Finding the right mean nearest-neighbour distance among crystals that contain indium

Which of 12 crystals that contain indium had a mean nearest-neighbour distance of 2.8751 Å, within 0.0300 Å? The mean nearest-neighbour distance was calculated for one candidate at a time with PET-OMat-S in UPET 0.3.1. The table gives the mean atomic mass of each candidate, known in advance.

```json
[
  {"candidate": "InAlSb2 (I-42d)", "mean atomic mass (u)": 96.3},
  {"candidate": "YIn7N8 (P4/mmm)", "mean atomic mass (u)": 62.8},
  {"candidate": "ScInB2O6 (R-3)", "mean atomic mass (u)": 27.7},
  {"candidate": "TiAlInP3 (P3m1)", "mean atomic mass (u)": 47.1},
  {"candidate": "In4BiSbP2 (Pmm2)", "mean atomic mass (u)": 106.5},
  {"candidate": "In5As2N3 (I-4m2)", "mean atomic mass (u)": 76.6},
  {"candidate": "InSb (Pa-3)", "mean atomic mass (u)": 118.3},
  {"candidate": "In2Se2S (Imm2)", "mean atomic mass (u)": 83.9},
  {"candidate": "Ga2In2AsP3 (Pm)", "mean atomic mass (u)": 67.1},
  {"candidate": "In4As3P (I-42m)", "mean atomic mass (u)": 89.4},
  {"candidate": "AlIn2P3 (Cc)", "mean atomic mass (u)": 58.3},
  {"candidate": "Sc3Al3In2N8 (C2/m)", "mean atomic mass (u)": 34.8}
]
```

This rule held for crystals that contain indium in earlier results: those with a higher mean atomic mass mostly had a larger mean nearest-neighbour distance. It shaped the order of the search.

The search began with Sc3Al3In2N8, which gave 2.1171 Å.

Since the value was below the target, InAlSb2 was tried next, with a higher mean atomic mass of 96.3 u. The result was 2.7453 Å.

A straight line through the last two results put the target at a mean atomic mass of about 109.0 u. Of the remaining candidates, In4BiSbP2 came nearest, with 106.5 u, and it gave 2.6975 Å.

In4BiSbP2 went against the rule of thumb and moved the result away from the target. Other factors besides the mean atomic mass were at work, and the search continued. With the result too low, the next pick was InSb, whose mean atomic mass was higher at 118.3 u. It gave 2.8733 Å.

The calculation for InSb gave 2.8733 Å, within the tolerance, so the search ended there after four runs.